The aim is to find the biaxial strain in the plane normal to [001] at which the volume per atom of NaVSe2 (R-3m) reaches 19.43 Å³, within 0.06 Å³. Calculations with PBEsol in the unnamed plane-wave code answer this. Runs were possible only at the settings -3.75, -2.11, -0.8, -0.72, 0 and +1.46 %.

At 0 %, the calculation yields 20.26 Å³. The value obtained so far is too high. Since stretching a crystal usually gives it more volume, the search moves to -0.72 %. This run gives 20.10 Å³. A linear estimate from the last two points puts the target near -3.735 %. We run at -3.75 %, the closest setting available. The result is 19.42 Å³. The result is within the tolerance. No further runs are needed.